I looked for the biaxial strain in the (110) plane at which NbP (I4_1md) has a volume per atom of 15.99 Å³, allowing 0.07 Å³ either way, and used AM05 in Quantum ESPRESSO for every run. The settings are limited to -3, -1.5, 0, +1.5 and +3 %, so any run has to use one of them.

At 0 %, the first run gave 15.48 Å³. The value so far is too low. Since stretching a crystal usually gives it more volume, I moved to +1.5 %, which gave 15.85 Å³. The value moved the right way, not far enough. At +3 %, further on, I got 16.22 Å³. No setting met the tolerance. The target of 15.99 Å³ lies between the results for +1.5 % and +3 %, which are neighbouring settings, but neither result is close enough. The closer of the two is +1.5 %, at 15.85 Å³. A straight line between the two results reaches the target at about +2.1 %.